The aim of this search is to find the share of P replaced by As at which the lattice parameter b of Al2In2SbP3 (Amm2) reaches 8.447 Å, within 0.010 Å. Each run is a PET-OMAD-S calculation in UPET 0.3.1. The set of settings for which runs can be carried out is fixed to 0, 33.3, 66.7 and 100 %.

A first run is made at 0 %. It gives 8.200 Å.

Because the first run was made at an extreme setting and came out too low, every remaining choice lies on one side of it. The workflow therefore moves to 33.3 %, and this run returns 8.293 Å.

A straight line through the last two runs reaches the target at about 88 %. The nearest available setting is 100 %, which gives 8.441 Å.

This value matches 8.447 Å within the tolerance, which ends the search.